Finding the biaxial strain in the (100) plane that gives WMo2TeO12 (P4) a chosen density

At which biaxial strain in the (100) plane does the density of WMo2TeO12 (P4) come to 5.464 g/cm³, within 0.010 g/cm³? The following runs with PET-OMat-S in UPET 0.3.1 settle this. Only the settings -2.25, -1.5, -0.75 and 0 % can be used for runs.

Our first setting is -0.75 %. The result is 5.332 g/cm³. The current value is too low. Since stretching a crystal usually lowers its density, the next setting has to lie on the side that corrects this, which is -1.5 %. It gives 5.396 g/cm³. Drawing a straight line through the last two results, we expect the target near -2.30 %. We run the closest available setting, -2.25 %, and get 5.461 g/cm³. Since this is close enough to 5.464 g/cm³, within the tolerance, no further runs are needed. The search took three runs in total.

The runs from this workflow are gathered in the table below, in the order of execution.

| strain (%) | density (g/cm³) |
|---|---|
| -0.75 | 5.332 |
| -1.5 | 5.396 |
| -2.25 | 5.461 |